We look for the shear strain between [100] and [001] at which RuO2 (rutile) has a reflectance at 589 nm of 36 %. A deviation of up to 1 % is accepted. The calculations use OFR2 in VASP. We can run calculations at the following settings only: 0, +2.25, +4.5 and +6.75 %.

The search starts at 0 %. The result is 44 %. With the starting setting at the edge of what is available and its result above the target, the search can only proceed in one direction. It moves to +4.5 %, where the calculation returns 41 %. The change was in the right direction. It was too small. A run further on, at +6.75 %, gives 36 %. The result lies within the tolerance. The search took three runs in total.

Here is the complete list of runs described above. They appear in the order in which they were carried out.

\begin{tabular}{lr}
\hline
strain (\%) & reflectance at 589 nm (\%) \\
\hline
0 & 44 \\
4.5 & 41 \\
6.75 & 36 \\
\hline
\end{tabular}